## Finding the right pressure for a chosen linear thermal expansion coefficient at 300 K in Mg (hcp)

At which pressure does the linear thermal expansion coefficient at 300 K of Mg (hcp) reach 18.76 ×10⁻⁶/K, within 0.20 ×10⁻⁶/K? Calculations with PBEsol in Quantum ESPRESSO can answer this. Runs were possible at a fixed set of settings only. These were 0, 0.5, 1 and 2 GPa.

The search begins at 0 GPa, with a result of 23.01 ×10⁻⁶/K. With 0.5 GPa, the value is 21.82 ×10⁻⁶/K. This setting comes next because the first run, at one end of the range, gave a value that was too high. Only one side was left to try.

A straight line through the last two runs hits the target at about 1.79 GPa. The nearest available setting is 2 GPa. It gives 18.89 ×10⁻⁶/K. That is within the tolerance, and the search ends.